## Finding the thickness of a film with (11-20) faces at which CoAg (WC type) reaches the wanted maximum atomic spin moment

The task is to find the thickness of a film with (11-20) faces giving CoAg (WC type) a maximum atomic spin moment of 1.812 μB, to within 0.004 μB. Runs are done with PBE in VASP. At present, runs can be done only at 4.1, 5.4, 6.8 and 8.1 Å.

Starting at 4.1 Å gives 1.926 μB.

Result of the first run: too high, at the end of the range of settings. The search therefore continues on the one remaining side, with 5.4 Å, which gives 1.822 μB.

The change went the right way but not far enough. Moving on to 8.1 Å gives 1.810 μB.

This is within tolerance of the target, so the search ends.